# Tuning the minimum direct gap of WMoSe2S2 (P3m1) by strain along [11-20] under uniaxial stress

The strain along [11-20] under uniaxial stress giving WMoSe2S2 (P3m1) a minimum direct gap of 1.40 eV (within 0.01 eV) is sought. Each run uses PBE+D3(BJ) in GPAW 26.7.0. Runs are available only at -1, 0, +1 and +2 %.

At −1 %: 1.48 eV. Result of the first run is above the target. That run already sat at the limit of the range, so the search can only move one way. 0 % gives 1.44 eV. Estimate by straight line: +1.0 %. Next run at +1 %: 1.40 eV. The result is close enough to 1.40 eV. Search ends.